### Sn (diamond): setting the mean nearest-neighbour distance by share of Sn replaced by Ge

The aim is to find the share of Sn replaced by Ge at which the mean nearest-neighbour distance of Sn (diamond) reaches 2.894 Å, to within 0.020 Å. Calculations with PBE in the unnamed code are used for this. Runs can be performed only at 0, 12.5, 62.5, 87.5 and 100 %.

The search starts at 100 %, which gives 2.495 Å. Because the opening run sat at an extreme of the range and fell short, the search can move in one direction only. 87.5 % is next and yields 2.534 Å. Not yet far enough, so the search continues to 62.5 %, which gives 2.597 Å.

The direction is right, the step too small. A run further on, at 12.5 %, yields 2.789 Å. The last step went the right way but not far enough, so the next run is at 0 %. It gives 2.882 Å. This is within the tolerance, so the search ends.